# The band gap across crystals of four elements and the search for a match

Using r2SCAN in the unnamed plane-wave code, we went through 11 crystals of four elements one candidate at a time, looking for one with a band gap of 0.5 eV, within 0.1 eV. Earlier calculations give the formation energy for every candidate, as summarised in the following table.

```
candidate,structure,formation energy (eV/atom)
Ba2LiReO6,Fm-3m,-2.5925
TiTa3Al2C2,P3m1,-0.6943
AlWSe3S,Amm2,-0.4849
ZnCdHg4S6,Cm,-0.4466
LuCuSeS,I4_1md,-1.3272
MgZnCd2O4,P3m1,-1.6674
MgCu2SiSe4,I-42m,-0.6402
BaSrNi2S6,P-6m2,-1.0817
Ga3BSbP3,Pmm2,-0.2223
Zr2HfTiO8,Cmm2,-3.5919
SrGeCO,P3m1,0.1330
```

We are guided by earlier results for crystals of four elements, in which a higher formation energy mostly came with a smaller band gap.

1. For SrGeCO, the first candidate, we obtain 0.0 eV.
2. Since the value is too low, the next candidate should have a lower formation energy. We chose ZnCdHg4S6, with -0.4466 eV/atom, and found 0.4 eV.

This meets the target of 0.5 eV within the tolerance, so the search ends with this crystal.